# Finding a suitable band gap among crystals that contain aluminium

Here the question is which of 9 crystals that contain aluminium reaches a band gap of 3.20 eV, within 0.10 eV. The candidates are calculated with HSE06 in VASP, one at a time. These calculations start from structures that had been relaxed with rev-vdW-DF2, not with the method used for the values themselves.

The mean atomic mass is already known for every candidate and is listed in the table below.

| candidate | structure | mean atomic mass (u) |
|---|---|---|
| Al2PBr | P-6m2 | 41 |
| AlFeBi2O6 | Pmm2 | 60 |
| CrAlCl2O2 | Pmm2 | 30 |
| AlBAs2 | Pmma | 47 |
| AlBSbN | P3m1 | 43 |
| AlBN2 | P3m1 | 16 |
| Al2Ge2Te5 | P-3m1 | 93 |
| AlSiS | R-3m | 29 |
| AlIn2B3N6 | P-6 | 31 |

Among crystals that contain aluminium, earlier results show a general pattern: where the mean atomic mass is higher, the band gap is mostly smaller. This helps guide the search.

1. We begin with AlBSbN. Its band gap comes out as 0.00 eV.
2. That is too low, so the next candidate should have a lower mean atomic mass: AlSiS, at 29 u. It gives 1.58 eV.
3. As the value falls short of the target, a crystal with a lower mean atomic mass is chosen next. This is AlBN2, at 16 u, and the result is 3.19 eV.

That is close enough to 3.20 eV, and the search ends with this crystal.